Search over pressure for a given lattice parameter a of Al2PN (P3m1)

For Al2PN (P3m1), the pressure is sought at which the lattice parameter a equals 3.44 Å within 0.01 Å. The search uses r2SCAN as implemented in GPAW 26.7.0. It should be borne in mind that the workflow permits runs at 0, 2.5, 5 and 7.5 GPa alone.

The first run, at 0 GPa, gives 3.47 Å. It is known that pressure usually shortens the lattice parameters. With the present value too high, the search therefore moves to 5 GPa, which returns 3.42 Å. The last two points, joined by a straight line, meet the target at around 3.0 GPa. Taking the nearest available setting, 2.5 GPa, the result is 3.44 Å. The target is reached to within tolerance, and the search ends.